Which of 10 crystals of space group Cm has a shear modulus of 19 GPa, within 2 GPa? Candidates are calculated one at a time with r2SCAN using the unnamed code. Previously calculated values of the mean nearest-neighbour distance are shown below. Each row is one candidate.

\begin{tabular}{lr}
\hline
candidate & mean nearest-neighbour distance (Å) \\
\hline
ZnCd2HgTe4 & 2.75 \\
Hg4SeS3 & 2.57 \\
AlGaInP3 & 2.39 \\
ZnHg2Te2S & 2.52 \\
AlGaInSb3 & 2.69 \\
AlGa2Cd3Bi3Te3 & 2.74 \\
AlGaInAs3 & 2.48 \\
In2SiGeO7 & 1.75 \\
AlGaInN3 & 1.94 \\
CuAgSi4P6 & 2.25 \\
\hline
\end{tabular}

Earlier results for crystals of space group Cm show a trend. Those with a larger mean nearest-neighbour distance mostly have a lower shear modulus. This trend guides the choice of candidates.

Candidate one is AlGaInP3. Its calculated shear modulus is 47 GPa. This lies above the target. Next is ZnCd2HgTe4, whose mean nearest-neighbour distance is larger, at 2.75 Å. Its result is 16 GPa. A linear estimate from the last two results points to a mean nearest-neighbour distance near 2.72 Å. The closest remaining candidate is AlGa2Cd3Bi3Te3 (2.74 Å). Its result is 19 GPa. The result is within the tolerance of the target. This crystal is the answer, found after three runs.